Finding the thickness of a film with (10-10) faces at which InSb (wurtzite) reaches a target electron affinity

For InSb (wurtzite), the aim is to find the thickness of a film with (10-10) faces at which the electron affinity comes to 3.984 eV, within 0.020 eV, using PBEsol calculations in GPAW 26.7.0. Only the settings 4, 8, 12 and 15.9 Å were available for the runs.

The first run, at 15.9 Å, gives 4.144 eV.

A value that is too high at an end of the range leaves just one direction to go. So the search moves to 8 Å. This run gives 3.942 eV.

Between 8 Å and 15.9 Å the target must be reached, so a run is made at 12 Å, giving 3.995 eV.

The tolerance is satisfied at this point, which concludes the search.